Screening films that contain potassium by ionisation energy

Which of 8 films that contain potassium comes to an ionisation energy of 9.5 eV, within 0.1 eV, is found by calculating the candidates one after another with PBE0@PBE in GPAW. These calculations start from structures that had already been relaxed, using PBE rather than the method applied here. For each of the candidates, the band gap is known from previous calculations:

```json
[
  {"candidate": "KF(001)", "crystal structure": "rock salt", "film": "10.8 Å", "band gap (eV)": 7.771},
  {"candidate": "Rb2K3Cl5(110)", "crystal structure": "–", "film": "11 Å, Rb at the surface", "band gap (eV)": 6.227},
  {"candidate": "KI(110)", "crystal structure": "CsCl type", "film": "6.1 Å", "band gap (eV)": 4.757},
  {"candidate": "K3Ag2Cl5(110)", "crystal structure": "–", "film": "11 Å, Ag at the surface", "band gap (eV)": 4.463},
  {"candidate": "KIO4(001)", "crystal structure": "I4_1/a", "film": "9.7 Å", "band gap (eV)": 5.376},
  {"candidate": "K2Sn2SbAs(11-20)", "crystal structure": "P3m1", "film": "6.5 Å", "band gap (eV)": 1.406},
  {"candidate": "K2S3(100)", "crystal structure": "Cmc2_1", "film": "14.7 Å", "band gap (eV)": 3.090},
  {"candidate": "K3Na2Cl5(110)", "crystal structure": "–", "film": "11 Å, Na at the surface", "band gap (eV)": 5.977}
]
```

Earlier results for films that contain potassium show that those with a larger band gap mostly have a higher ionisation energy as well. This trend guides the choice among the candidates.

First in line is K3Ag2Cl5(110), with a result of 8.5 eV.

The last result lies below the target, which calls for a larger band gap. The candidate KIO4(001), at 5.376 eV, yields 9.5 eV.

This is close enough to the target of 9.5 eV, so this crystal is the one the search was looking for, found after two runs.